For NbW3C2N2 (Pmm2), which biaxial strain in the (001) plane brings the strain normal to the plane to 1.145 %? We accept a result within 0.100 %. Calculations are done with r2SCAN, using VASP 6.6.1. The setting is limited to a fixed set. It can take -2, -1, +1 and +2 %, and nothing in between.

The first run is at +2 %. It gives -1.009 %. We try -1 % next, because the value is too low and a crystal that is stretched in a plane usually gets thinner across it. The run gives 0.555 %.

The linear estimate from the last two runs is about -2.1 %. We take -2 %, the closest available setting. The result is 1.141 %. Close enough. The search stops after three runs.